Matching a set minimum direct gap within films with (100) faces

Target: a minimum direct gap of 2.1 eV, give or take 0.1 eV. Candidates: 9 films with (100) faces. Method: PBEsol in VASP, one crystal per run.

From earlier calculations, the mean nearest-neighbour distance of each candidate is already known:

\begin{tabular}{lrrr}
\hline
candidate & crystal structure & film & mean nearest-neighbour distance (Å) \\
\hline
HfO2(100) & rutile & 4.8 Å & 1.95 \\
Y3P3S2O10(100) & – & 10 Å, S at the surface & 1.73 \\
In5Sb2As3(100) & I-4m2 & 4.4 Å & 2.65 \\
In5SbAs4(100) & I-4m2 & 6.6 Å & 2.66 \\
MgTaNbO6(100) & P-42\_1m & 9.5 Å & 1.91 \\
Al3Ga2As3P2(100) & Imm2 & 7.9 Å & 2.39 \\
Al2Ga3Sb4As(100) & Imm2 & 4.3 Å & 2.56 \\
ZnCd2Hg2S5(100) & Imm2 & 8.1 Å & 2.42 \\
Hf2N2O(100) & C2/m & 4.4 Å & 2.03 \\
\hline
\end{tabular}

In earlier results for films with (100) faces, mean nearest-neighbour distance and minimum direct gap mostly move in opposite directions: a larger mean nearest-neighbour distance, a smaller minimum direct gap. That tells us where to look.

1. Starting with ZnCd2Hg2S5(100), we get a minimum direct gap of 1.2 eV.
2. The value falls short. A smaller mean nearest-neighbour distance should help, so Al3Ga2As3P2(100), at 2.39 Å. It gives 1.4 eV.
3. The result is below the target, so we move to a smaller mean nearest-neighbour distance. Hf2N2O(100) has 2.03 Å and gives 2.1 eV.

This crystal meets the condition, and the search ends here.